The question is which thickness of a film with (100) faces brings the mean nearest-neighbour distance of MgCoO2 (Pmn2_1) to 1.951 Å, within 0.001 Å. Each run uses rigid-ion Morse in LAMMPS. Available settings for runs: 4.9, 6.6, 8.2 and 9.8 Å, and none in between.

The search starts at 6.6 Å and gets 1.942 Å. This is below the target. To find the direction, a second run follows at 4.9 Å, giving 1.940 Å.

That step went the wrong way. Crossing to the other side, at 9.8 Å, gives 1.954 Å. The target lies between the results at 6.6 Å and 9.8 Å, so 8.2 Å is next. It gives 1.951 Å. This is within tolerance of the target, 1.951 Å, and the search ends after four runs.